For MnB (Cmcm), the biaxial strain in the (010) plane is varied until the Fermi velocity lies within 0.007 ×10⁵ m/s of 2.273 ×10⁵ m/s. The Fermi velocity at each setting is calculated with vdW-DF2 in VASP. Crystal structures were taken from earlier PBEsol relaxations. Runs are available only at -1.6, -0.8, 0, +0.8 and +1.6 %.

A first calculation at +0.8 % yields 2.387 ×10⁵ m/s. Since the result lies above the target and the direction of change is not yet known, a second run follows at +1.6 %: 2.410 ×10⁵ m/s. Reversing direction, the run at -0.8 % gives 2.320 ×10⁵ m/s. A linear estimate from the last two runs puts the target near -2.05 %. The closest setting available is -1.6 %, and it yields 2.273 ×10⁵ m/s. The search is complete after four runs, since this value is within the tolerance.